We seek, among 13 bismuth-doped crystals, one with a change in volume per atom of 2.51 % (tolerance 0.10 %). Candidates are calculated one by one with r2SCAN in the unnamed code.

From earlier calculations, the distances to the site's neighbours of the candidates are as follows.

\begin{tabular}{lrrr}
\hline
candidate & crystal structure & defect & mean distance to neighbours (Å) \\
\hline
W2MoSi4Ge2 & Imm2 & Bi-doped, cell of 27 atoms & 2.767 \\
W2B & I4/mcm & Bi-doped, cell of 24 atoms & 2.860 \\
ZnAg2I4 & Pmn2\_1 & Bi-doped, cell of 28 atoms & 3.160 \\
Ge2Sn3 & R-3m & Bi-doped, cell of 30 atoms & 2.907 \\
Y2Si2O7 & P2\_1/m & Bi-doped, cell of 44 atoms & 2.090 \\
ScVO4 & I4\_1/a & Bi-doped, cell of 24 atoms & 1.999 \\
ThRh2Si2 & I4/mmm & Bi-doped, cell of 25 atoms & 2.699 \\
Li2TiF6 & P4\_2/mnm & Bi-doped, cell of 36 atoms & 2.123 \\
SiC & R3m & Bi-doped, cell of 40 atoms & 2.160 \\
Ag3SeNO3 & R3c & Bi-doped, cell of 32 atoms & 2.055 \\
Ge2SnTe2Se & Cm & Bi-doped, cell of 24 atoms & 3.081 \\
K2GeSnSb2 & P3m1 & Bi-doped, cell of 48 atoms & 2.948 \\
Hf2CN4 & P-3m1 & Bi-doped, cell of 28 atoms & 2.234 \\
\hline
\end{tabular}

In earlier results for bismuth-doped crystals, the distance to the site's neighbours and change in volume per atom mostly move in opposite directions, a larger distance to the site's neighbours going with a smaller change in volume per atom. This shapes the choice.

1. Candidate 1 is Bi-doped ZnAg2I4, with a change in volume per atom of 1.87 %.
2. The value is too low. Moving to a smaller distance to the site's neighbours, Bi-doped K2GeSnSb2 (2.948 Å) gives 0.87 %.
3. The result for Bi-doped K2GeSnSb2 moved away from the target, against the rule of thumb, so the distance to the site's neighbours is not all that counts. The search continues. Since the value falls short of the target, we choose a smaller distance to the site's neighbours: Bi-doped Hf2CN4 (2.234 Å), which gives 2.56 %.

This is the crystal we were looking for, so the search ends here.